**Target volume per atom of LaFe2BiO6 (R3): search over the biaxial strain in the (11-20) plane**

This search seeks the biaxial strain in the (11-20) plane for which the volume per atom of LaFe2BiO6 (R3) equals 11.95 Å³ within 0.04 Å³. All runs are PET-OMat-S+D3(BJ) calculations in UPET 0.3.1. Only the settings -4.5, -3, -1.5 and 0 % are available for calculation.

At 0 %, the first run yields 12.40 Å³.

The last result was too high. The relevant physical fact is that stretching a crystal usually gives it more volume. Accordingly, -1.5 % was chosen next. This run gave 12.17 Å³.

Drawing a straight line through the last two runs gives about -2.9 %. At -3 %, the nearest available setting, the result is 11.93 Å³.

The deviation from 11.95 Å³ is within the tolerance. In total, the search took three runs.